Ta2O5 (Cmmm): the biaxial strain in the (010) plane that gives an effective hole mass of 2.051 mₑ within 0.006 mₑ is sought. Each run uses LDA in Quantum ESPRESSO. We can compute at -1.5, -1, -0.5 and 0 %, and at no setting in between.

The first calculation, at 0 %, returns 2.078 mₑ. Starting at an end of the range gave a value that was too high. That leaves settings on one side only. The next run uses -1 % and gives 2.009 mₑ. Straight-line estimate: -0.39 %. Next run at -0.5 %, the nearest available, returns 2.053 mₑ. This is within tolerance of the target, so the search ends.

Below is each run from this entry, listed in the order it was made.

```
strain (%)	hole mass (mₑ)
0	2.078
-1	2.009
-0.5	2.053
```